**Finding the pressure that gives ZnAg6Sn (Pmm2) a target lattice parameter c**

At which pressure does the lattice parameter c of ZnAg6Sn (Pmm2) come to 4.99 Å, within 0.01 Å? To answer this, r2SCAN calculations are run in VASP at several settings. Runs are available only at the following settings: 0, 2.5, 5 and 10 GPa.

Starting at 0 GPa, the calculation returns 5.06 Å. A result that is too high can be corrected with a known relation, namely that pressure usually shortens the lattice parameters. Following it, the search continues at 2.5 GPa, which gives 5.02 Å. A linear estimate from the last two results places the target near 4.4 GPa. The next run is therefore at 5 GPa, the closest setting available, and it gives 4.99 Å. The search is complete after three runs, because this value is within the tolerance.